This section determines which pressure brings the lattice parameter c of YSc2GaN4 (Cm) to 5.638 Å within 0.010 Å, using PET-OMat-S+D3(BJ) in UPET. Calculations are available only at 0, 4, 8, 12 and 16 GPa.

At 4 GPa, the starting point, the value is 5.618 Å. It is known that pressure usually shortens the lattice parameters. Given a result that is too low, the search continued with 0 GPa, which gave 5.670 Å. Between 0 GPa and 4 GPa no further setting is available, and neither of their results lies within the tolerance of the target value. The target, 5.638 Å, would be reached at about 2.5 GPa on a straight line between them. The closest result is that of 4 GPa, 5.618 Å.